### BaZrO3 (cubic perovskite): share of Ba replaced by Sr required for a target mean nearest-neighbour distance

The share of Ba replaced by Sr is sought at which BaZrO3 (cubic perovskite) has a mean nearest-neighbour distance of 2.2726 Å, within 0.0010 Å, using calculations with rigid-ion Morse in LAMMPS 22 Jul 2025. Calculations are available only at 0, 25, 50, 75 and 100 %.

A first calculation at 100 % gives 2.2515 Å.

The value from the first run, made at an extreme setting, lies below the target. With the search thus confined to one side, 75 % follows and gives 2.2553 Å.

The last step went the right way but not far enough, so the next run is at 50 %. It gives 2.2603 Å.

Continuing in the same direction, the run at 0 % gives 2.2719 Å.

This falls within the tolerance, which concludes the search.